Finding the pressure at which Ni8SiGe3 (P-6m2) reaches a target mean nearest-neighbour distance

We want the pressure at which Ni8SiGe3 (P-6m2) has a mean nearest-neighbour distance of 2.3214 Å, give or take 0.0020 Å. To find it we run r2SCAN calculations with VASP 6.6.1. Keep in mind, though, that runs are possible at 0, 4, 8 and 12 GPa and nowhere in between.

We start at 0 GPa, which gives 2.3486 Å. The value so far is too high, and since pressure usually brings the atoms closer together, the next setting to try is 8 GPa, which gives 2.3210 Å. That is close enough, and with two runs made the search is finished. For exactly 2.3214 Å, interpolation between the runs gives about 7.88 GPa.